## What pressure gives AlRu (CsCl type) the wanted product of resistivity and mean free path

I want the pressure at which AlRu (CsCl type) has a product of resistivity and mean free path of 5.63 ×10⁻¹⁶ Ω m², to within 0.01 ×10⁻¹⁶ Ω m². The runs are PBE calculations in VASP 6.6.1. The settings available to me are 0, 2.5, 5 and 7.5 GPa, and no others.

At 7.5 GPa the first run gives 5.50 ×10⁻¹⁶ Ω m².
My first run was at one end of the range of settings, and its value came out too low. That leaves only settings on one side, so I ran 5 GPa next. It gives 5.54 ×10⁻¹⁶ Ω m².
A straight line through the last two runs reaches the target at about -0.6 GPa. The nearest available setting is 0 GPa, which gives 5.62 ×10⁻¹⁶ Ω m².
Close enough to 5.63 ×10⁻¹⁶ Ω m². I stop the search after three runs.